The target is a volume per atom of 12.9 Å³ ± 0.1 Å³ for Al2Ga3In3N8 (Cm). The biaxial strain in the (100) plane is varied and each setting is evaluated with PET-MAD-S 1.6 in UPET 0.3.1. Calculations are available only at the following settings: -3, -1.5, 0, +1.5 and +3 %.

The first run, at 0 %, gives 12.6 Å³.
The result so far is too low. Given that stretching a crystal usually gives it more volume, +1.5 % is chosen next and yields 12.9 Å³.
This lies within the tolerance, and the search ends.